In this exercise, the biaxial strain in the (0001) plane is varied until the maximum zone-centre phonon frequency without LO shift of YbMg2Sb2 (P-3m1) equals 252.2 cm⁻¹ within 1.0 cm⁻¹. The values are calculated with PBEsol using VASP 6.6.1. Calculations are available only at the following settings: -1.5, -0.75, 0, +0.75 and +1.5 %.

A first calculation at 0 % gives a value of 242.7 cm⁻¹.

This value is too low. One run alone cannot show which way to go, so we next calculate at -1.5 %, with the result 254.3 cm⁻¹.

Between -1.5 % and 0 % the target must be crossed. Accordingly we calculate at -0.75 % and find 248.6 cm⁻¹.

The settings -1.5 % and -0.75 % are neighbours, and their results bracket the target of 252.2 cm⁻¹. Neither result, however, lies within the tolerance. The closer of the two is -1.5 %, with 254.3 cm⁻¹. A straight line between the two results reaches the target at about -1.22 %.